Using PBEsol in VASP 6.6.1, I searched for the biaxial strain in the (001) plane at which the density of states near the Fermi level of NiW (P4/mmm) equals 0.93 states/eV per atom, within a tolerance of 0.01 states/eV per atom. The calculations can only be carried out at -1.6, -0.8, 0, +0.8 and +1.6 %, so the answer is limited to these settings.

The starting point was 0 %, where the result was 0.89 states/eV per atom. This value is too low. As one run does not show which way to go, I tried -0.8 % next, which gave 0.93 states/eV per atom. With this result the target is met within the tolerance, after two runs.